I wanted to find the biaxial strain in the (001) plane at which the density of Zr3Ag (Cu3Au type) reaches 7.50 g/cm³, within 0.01 g/cm³, using r2SCAN calculations in VASP. The available settings are limited to -1.5, -1, -0.5 and 0 %, and I have no runs at any other value.

Starting point: 0 %, result 7.44 g/cm³.

At this point the result is too low. I know that stretching a crystal usually lowers its density, so the next setting to try is −1 %. It gave 7.50 g/cm³.

The result lies within the tolerance of the target, so no further runs are needed.